## Searching crystals of four elements for one with the wanted bulk modulus

Here is how I searched 17 crystals of four elements for a bulk modulus of 302.17 GPa, to within 10.00 GPa. Each candidate was calculated separately with PET-OMAD-S in UPET.

Here is the mean nearest-neighbour distance for each candidate, taken from earlier calculations:

```
candidate    structure  mean nearest-neighbour distance (Å)
ZnTl2GeSe4       I-42m                               2.6059
Ta3Nb3PN5           C2                               2.2034
ZrNb2Mo3N6        P3m1                               2.1840
Hf3TiAlSi3          Pm                               2.5546
Al2GaInSb4        Pmm2                               2.6730
Ta3NbSiC3         Immm                               2.2276
Bi4TeSeO4         Cmmm                               2.5262
Ca2MgCd3Sb4         Cm                               2.9173
Ta3Mo3CN5           P2                               2.1802
Mg3ZnTeSe3        Imma                               2.7107
Zn5CdTe3S3        P3m1                               2.4401
Y4MgZnSe8        F-43m                               2.6125
In4Sb2AsP           Cm                               2.6452
Hf6W6BiSb3          R3                               2.7087
TiAl8CuRh2        Cmmm                               2.5552
Na2Cd3Se2S2       Cmm2                               2.6188
Al2GaPN2            Cm                               1.9842
```

Among crystals of four elements, a larger mean nearest-neighbour distance has mostly gone with a lower bulk modulus in earlier results. I let that steer which candidate to try.

First up was Hf3TiAlSi3, at 135.31 GPa. That was too low. I tried Ta3Mo3CN5 next, with a mean nearest-neighbour distance of 2.1802 Å, which is smaller, and found 331.23 GPa. A straight line through the last two results puts the target at a mean nearest-neighbour distance of about 2.2357 Å. Of the crystals left, Ta3NbSiC3 comes nearest (2.2276 Å), and it gave 245.36 GPa. Too low. Next I took ZrNb2Mo3N6, whose mean nearest-neighbour distance is smaller (2.1840 Å), and got 304.10 GPa. That makes this the crystal I was after, matching 302.17 GPa closely enough.